This section searches for the pressure that gives SiO2 (Ima2) a volume per atom of 12.56 Å³, within 0.40 Å³, using PET-OMAD-S in UPET. The workflow can run calculations only at 0, 4, 8 and 16 GPa.

The first run, at 0 GPa, gives 18.19 Å³. The current value is too high. Since pressure lowers the volume per atom, the next setting has to lie on the side that corrects this, which is 4 GPa. It gives 15.94 Å³. A straight line through the last two runs reaches the target at about 10.0 GPa. The nearest setting available is 8 GPa, which gives 12.36 Å³. This meets the target within the tolerance, and the search is complete after three runs.